# Search for a target formation energy among crystals that contain lanthanum

Using PBE in GPAW, the formation energy of 8 crystals that contain lanthanum is calculated one candidate at a time until one lies within 0.10 eV/atom of −0.71 eV/atom. Earlier calculations give the mean nearest-neighbour distance for every candidate, as shown in the following table.

| candidate | structure | mean nearest-neighbour distance (Å) |
|---|---|---|
| La2MnFeO6 | Fm-3m | 2.09 |
| LaCeTa2Te2 | P4mm | 3.03 |
| LaAlPbO4 | I4mm | 2.12 |
| Ba2LaTaO6 | R-3 | 2.20 |
| LaH3 | Fm-3m | 2.41 |
| LaSiGe | I-4m2 | 2.72 |
| LaLuSc2O6 | P-3m1 | 2.12 |
| LaGa2FePt | I-4m2 | 2.67 |

The choice is guided by earlier results for crystals that contain lanthanum, in which a larger mean nearest-neighbour distance mostly coincides with a higher formation energy. A first calculation for Ba2LaTaO6 gives −3.06 eV/atom. The value is too low, so we turn to LaSiGe, whose mean nearest-neighbour distance is larger at 2.72 Å. Its result is −0.66 eV/atom. The crystal matches the target value −0.71 eV/atom within the tolerance, which ends the search.